# AlInAsP (R3m): the biaxial strain in the (10-10) plane required for a specified minimum direct gap

We searched for the biaxial strain in the (10-10) plane that brought the minimum direct gap of AlInAsP (R3m) to 0.45 eV, within 0.02 eV, using LDA calculations performed with SIESTA. The geometries used here were taken from earlier relaxations with PBEsol. The grid of settings comprised -2, -1, 0, +1 and +2 % only.

Starting at 0 %, we obtained 0.81 eV.

Since the value was above the target and one run gave no indication of direction, a second calculation was performed at -1 %, yielding 0.85 eV.

The change was in the wrong direction. Moving to the other side, to +1 %, gave 0.63 eV.

From the last two points, a linear estimate put the target at roughly +2.6 %. The closest setting, +2 %, was used next and gave 0.45 eV.

The result met the target of 0.45 eV within the tolerance, so no further runs were made.